Finding the shear strain between [110] and [001] that gives GaAs (zinc blende) a target mean nearest-neighbour distance

The question here is at which shear strain between [110] and [001] the mean nearest-neighbour distance of GaAs (zinc blende) reaches 2.4489 Å, within 0.0006 Å, and we answer it with bond-order calculations in LAMMPS. Because runs can only be done at 0, +0.75, +1.5 and +2.25 %, the question has to be settled at one of these settings.

At 0 %, the first calculation yields 2.4526 Å.

Since the extreme setting we began with gave a value that was too high, the search could only proceed in one direction. Running +1.5 % next gave 2.4447 Å.

From a straight line through the previous two points, the target should lie at roughly +0.70 %. Running at the nearest setting, +0.75 %, gives 2.4486 Å.

This lies within the tolerance of the target, so the search ends here, after three runs.